Which of 12 crystals of space group I4/mmm has a mean nearest-neighbour distance of 2.32 Å, within 0.03 Å? The mean nearest-neighbour distance is calculated with PET-OMat-S in UPET, one candidate at a time.

The table below lists the candidates with their mean atomic mass, which is already known.

```
candidate  mean atomic mass (u)
CuBi2O4                    77.9
Co6W                       76.8
Sr2MnO4                    42.0
SrIn2Si2                   74.7
Rb5Sr2Bi3                 123.0
Cu3Pb                      99.5
Sr3Mn2O7                   40.4
Al4NiRu                    44.6
BaRh2B2                    73.0
Y2ScInN4                   49.2
Mn2NiPd                    68.7
Hf2TaC3                    95.7
```

For crystals of space group I4/mmm, earlier results suggest that the mean nearest-neighbour distance tends to be larger when the mean atomic mass is higher. We let this guide the search.

Our first choice is Cu3Pb, which gives 2.78 Å. Too high. We therefore choose BaRh2B2, whose mean atomic mass is lower (73.0 u), and find 2.39 Å. The linear estimate from the last two results is a mean atomic mass of about 68.2 u. We take Mn2NiPd, whose mean atomic mass of 68.7 u is nearest, and obtain 2.63 Å. The result for Mn2NiPd moved away from the target, against the rule of thumb. So the mean atomic mass is not all that counts, and we continue. We are above the target, so we move to Y2ScInN4, with a lower mean atomic mass of 49.2 u. Its result is 2.33 Å. The result fits the target of 2.32 Å, so this is the crystal we wanted. In all, the search took four runs.